A crystal with an effective hole mass of 0.356 mₑ within 0.030 mₑ is sought among 11 crystals that contain zinc. The calculations, performed one candidate at a time, employ PBE in Quantum ESPRESSO 7.5. For each candidate, the band gap has been determined in earlier calculations. These values are collected below.

| candidate | structure | band gap (eV) |
|---|---|---|
| MgZn6Se7 | R3m | 1.23 |
| MgZn6O7 | Imm2 | 0.91 |
| MgZnSe2 | P3m1 | 1.55 |
| ScZnInO4 | R3m | 1.75 |
| Sc2ZnO4 | spinel | 3.00 |
| ZnSe | zinc blende | 1.14 |
| Mg2ZnHgTe4 | R3m | 0.57 |
| Mg3Zn2CdSe6 | P3m1 | 1.20 |
| Mg4ZnS5 | C2/m | 1.87 |
| Zn2Be2SeS3 | P3m1 | 2.06 |
| ZnS | zinc blende | 2.01 |

Earlier results for crystals that contain zinc show that those with a larger band gap mostly also have a larger effective hole mass. This tendency guides the choice of candidates.

The initial candidate, ZnSe, returns an effective hole mass of 0.217 mₑ. The result being too low, the search proceeds to MgZn6Se7, whose band gap of 1.23 eV is larger. It returns 0.267 mₑ. With the result too low, MgZnSe2 is selected for its larger band gap (1.55 eV). Its calculated value is 0.345 mₑ. Its result meets the target of 0.356 mₑ, so this is the crystal that was looked for.